This section finds the share of Ni replaced by Pd at which Fe2CoNi (Pmma) has a maximum atomic spin moment of 2.765 μB, within 0.020 μB. The runs use optB88-vdW in SIESTA. The geometry of each crystal was relaxed beforehand, using PBEsol. Runs are available only at 0, 25, 50, 75 and 100 %.

A first run is made at 100 %. The result is 2.888 μB. Too high a result at the end of the range leaves only one direction open. The first run gave such a result. The next run therefore uses 50 %. It yields 2.652 μB.

By a linear estimate from the last two runs, the target lies at about 74 %. The next run is at 75 %, the closest setting. It gives 2.752 μB. The result is close enough to the target. The search took three runs.